This section finds the pressure that gives CdS (zinc blende) a width of the top valence band of 4.10 eV, within 0.10 eV. All runs used PBE as implemented in the unnamed code. Only -2, -1, 0, 3, 7, 15, 30, 50, 75 and 100 GPa are available as settings for the runs.

The run at 0 GPa gives 2.02 eV. Too low. The next run, at 7 GPa, shows which way to go: it gives 2.39 eV. The linear estimate is 39.4 GPa. The nearest setting we can use is 30 GPa. It gives 3.16 eV. A straight line through the last two runs points to about 58.1 GPa. The run at 50 GPa, the nearest setting, gives 3.62 eV. From a straight line through the last two results, the target lies at about 70.9 GPa. At 75 GPa, the closest setting, the value is 4.08 eV. This is within the tolerance, and the search ends.

We list the runs in the table below. They appear in the order in which they were made.

| pressure (GPa) | top valence band width (eV) |
|---|---|
| 0 | 2.02 |
| 7 | 2.39 |
| 30 | 3.16 |
| 50 | 3.62 |
| 75 | 4.08 |